The task is to find the biaxial strain in the (010) plane that gives BaSrTi2O6 (Imm2) a band gap of 2.603 eV. The result may differ from the target by 0.020 eV. Each run uses PBE in Quantum ESPRESSO. Runs can be carried out at 0, +1.2, +2.4 and +3.6 % and at no other settings.

At 0 %, the first run gives 2.201 eV. The first run was made at a setting at one end of the range, and its value was too low, so only settings on one side remain. The next run therefore uses +2.4 %, which gives 2.461 eV. The last two runs define a straight line. That line meets the target at about +3.7 %. The next run is at the nearest available setting, +3.6 %, and gives 2.591 eV. This is within the tolerance of the target. The search stops here.